For Ca3LiMgB3N6 (R-3m), I want the biaxial strain in the (0001) plane that puts the minimum direct gap at 2.63 eV, within 0.01 eV. The runs use PBEsol in VASP 6.6.1. Runs were possible only at 0, +1.2, +2.4 and +3.6 %, so the answer is limited to these settings.

Starting at 0 %, I get 2.66 eV. At the extreme setting used first, the computed value is too high. The remaining settings lie on a single side, and +2.4 % is taken next. It gives 2.54 eV. Since the target falls between the runs at 0 % and +2.4 %, I run next at +1.2 % in between and get 2.61 eV. The closest result I obtained is 2.61 eV, for +1.2 %. It is not within the tolerance of the target. The neighbouring settings 0 % and +1.2 % bracket 2.63 eV, and a straight line between their results crosses it at about +0.7 %.